The aim here is a lattice parameter a of 5.263 Å for WO3 (P2_1/c), accurate to 0.004 Å, and the setting to vary is the share of W replaced by Mo. All runs use PBEsol in SIESTA. The calculations are limited to a fixed set of settings, namely 0, 50, 75 and 100 %, and no values in between are available.

We begin at 100 % and obtain 5.250 Å. The first run used a setting at one end of the available range, and its value came out too low. Only settings on one side remain, so the next run uses 75 %. It gives 5.253 Å. We are closer, though not yet there. Continuing to 50 %, we find 5.255 Å. The last step went the right way but not far enough, so we go on to 0 %. This gives 5.273 Å. So the search stops short. The results for 0 % and 50 %, which are adjacent settings, bracket the target of 5.263 Å, but neither is close enough. Of the two, 50 % comes nearer, at 5.255 Å. Drawing a straight line between them, the target would be reached at about 28 %.